At which biaxial strain in the (10-10) plane does the volume per atom of AlAs (wurtzite) come to 23.6 Å³? The tolerance is 0.1 Å³. Runs are done with PBEsol in VASP 6.6.1. Calculations can be done for 0, +1.2, +2.4 and +3.6 % and for no other settings.

At 0 %, the first calculation gives 22.9 Å³. Current value: too low. Since stretching a crystal usually gives it more volume, the search moves toward +2.4 %. The run at +2.4 % gives 23.7 Å³. This lies within the tolerance. The search ends.